### The biaxial strain in the (001) plane needed for a chosen strain normal to the plane in AlGa2As3 (Imm2)

Target: a strain normal to the plane of -1.57 % for AlGa2As3 (Imm2), with a tolerance of 0.20 %. We vary the biaxial strain in the (001) plane and calculate each case with GFN1-xTB in tblite 0.8.0. The available runs are at -1.5, -0.75, +0.75 and +1.5 % only.

The first run, at -0.75 %, gives 0.80 %. So far the result is too high. The physics helps here: a crystal that is stretched in a plane usually gets thinner across it. Following that, we run +1.5 % and obtain -1.58 %. That lands within the tolerance around the target -1.57 %, and we stop. Between the runs, a setting of about +1.491 % would hit -1.57 % exactly.